Among 13 crystals that contain yttrium, a crystal with a formation energy of -1.301 eV/atom is sought, within a tolerance of 0.100 eV/atom. Each candidate is calculated in turn, with AM05 in SIESTA. For each candidate, the mean nearest-neighbour distance is available from earlier work and is summarised here.

| candidate | structure | mean nearest-neighbour distance (Å) |
|---|---|---|
| Y3ScO6 | R3 | 2.1603 |
| YMg | CsCl type | 3.2652 |
| Y3CCl5 | P-62m | 2.6754 |
| YTaO4 | C2/m | 1.9683 |
| Y2In3N5 | R-3m | 2.3758 |
| LaYNb2O8 | I-4 | 1.9660 |
| YAlO3 | R-3c | 1.9619 |
| Y4Al2Si4SnPb | P-1 | 2.7642 |
| Y2Sc3N5 | R-3m | 2.2995 |
| YScInN3 | P3m1 | 2.3127 |
| Y2TaNbO8 | Immm | 2.0172 |
| YN | P6_3/mmc | 2.3098 |
| La2YScO6 | R3 | 2.1767 |

The choice is guided by a trend seen in earlier results for crystals that contain yttrium: where the mean nearest-neighbour distance is larger, the formation energy is mostly higher as well.

The search began with La2YScO6. Its formation energy came out as -3.522 eV/atom. Too low. Following the rule of thumb, Y4Al2Si4SnPb was chosen next for its larger mean nearest-neighbour distance of 2.7642 Å, and it gave -0.551 eV/atom. A linear estimate from the last two results placed the target at a mean nearest-neighbour distance of about 2.6159 Å. The nearest candidate left was Y3CCl5 (2.6754 Å), which gave -1.320 eV/atom. The result matches the target of -1.301 eV/atom, so this is the crystal that was looked for. The search took three runs.